Which pressure gives Ti2SiPbO8 (P3m1) a volume per atom of 22.42 Å³, within 0.04 Å³? This is determined with LDA in CP2K. No settings other than 0, 1, 2, 3 and 4 GPa are available for runs.

Starting at 3 GPa gives 22.63 Å³.

The value so far is too high. Since pressure lowers the volume per atom, the next run uses 4 GPa, which gives 22.43 Å³.

This is within the tolerance. The search is complete after two runs.